A prescribed mean nearest-neighbour distance for AlGa4As3P2 (R3m) and the biaxial strain in the (0001) plane required to reach it

For AlGa4As3P2 (R3m), the biaxial strain in the (0001) plane is sought at which the mean nearest-neighbour distance amounts to 2.380 Å, with a tolerance of 0.001 Å. Calculations with PBEsol in Quantum ESPRESSO 7.5 serve to find it. The settings open to calculation are restricted to -2.25, -1.5, -0.75 and 0 %.

A first calculation is made at -0.75 %, giving 2.387 Å. Because the current result is too high and stretching a crystal usually moves its atoms apart, the search proceeds to -2.25 %. The value found there is 2.372 Å.

A straight line through the last two runs reaches the target at about -1.45 %. The nearest available setting is -1.5 %, which gives 2.380 Å. This value lies within the tolerance of the target, so the search is concluded after three runs.